Calculations with HSE06 in VASP determine the biaxial strain in the (10-10) plane that brings the minimum direct gap of YScAl2O6 (P-3m1) to 5.897 eV within 0.020 eV. The structures used had been relaxed with r2SCAN. The available settings are limited to -2.4, -1.2, 0, +1.2 and +2.4 %.

Run 1 at 0 %: 5.990 eV. Too high. One run does not show which way to go, so a second run at -1.2 %: 6.071 eV. The last two runs, joined by a straight line, put the target near +1.4 %. At +1.2 %, the closest setting available: 5.891 eV. That matches 5.897 eV within tolerance, and the search stops here, after three runs.